We want the mean nearest-neighbour distance of FeNiB2 (Pmn2_1) to come to 1.9432 Å, give or take 0.0020 Å, and we look for the thickness of a film with (010) faces that does this. Each run is a PET-OMat-S calculation in UPET 0.3.1. The available settings are 5.2, 10.4, 15.6 and 20.8 Å, and no others can be used for a run.

At 20.8 Å, the starting point, the result is 1.9495 Å. With the first run at one end of the range giving too high a value, the search can only continue toward the other end. The next step is 15.6 Å, which yields 1.9440 Å. Since this lies within the tolerance, we stop here.